Volume per atom as a criterion for choosing among crystals that contain tantalum

Among 10 crystals that contain tantalum, one is sought whose volume per atom equals 18.223 Å³ to within 0.300 Å³. Candidates are calculated in turn with PET-OMat-S, using UPET.

Known in advance for all candidates is the mean atomic mass, as listed here:

| candidate | structure | mean atomic mass (u) |
|---|---|---|
| TiTaMoP3 | P3m1 | 70 |
| Ta2GeTe | Imm2 | 141 |
| Ta2HgMo | Heusler | 165 |
| TiTaSiC | R3m | 67 |
| TaRuN2 | P6_3/mmc | 78 |
| Ta2NbAl9 | C2/m | 58 |
| TaWMoP3 | P3m1 | 92 |
| TaVCN | Pmm2 | 64 |
| HfTaAl3C4 | P-6m2 | 54 |
| Ta3Ge | Cu3Au type | 154 |

Earlier results for crystals that contain tantalum show that those with a higher mean atomic mass mostly have a larger volume per atom. This guides the choice of candidates.

Starting with Ta3Ge, one obtains a volume per atom of 17.366 Å³.

The value lies below the target. The search therefore turns to Ta2HgMo, whose mean atomic mass of 165 u is higher, and obtains 18.100 Å³.

This value agrees with the target of 18.223 Å³ within the tolerance, so this crystal is the one sought.